At which biaxial strain in the (0001) plane does Si3Sn5 (P3m1) reach a mean nearest-neighbour distance of 2.595 Å, within 0.001 Å? We determine this by GFN1-xTB calculations with tblite. For this question, only the settings -1.5, -0.75, 0, +0.75 and +1.5 % are open to us in the runs.

Run 1 is made at 0 %. Result: 2.606 Å.

Known from physics: stretching a crystal usually moves its atoms apart. With the current value too high, the search moves to -0.75 % and obtains 2.601 Å.

Drawing a straight line through the last two results, we expect the target near -1.65 %. The closest setting we can use is -1.5 %. It gives 2.595 Å.

That is close enough to the target, and no further run is needed.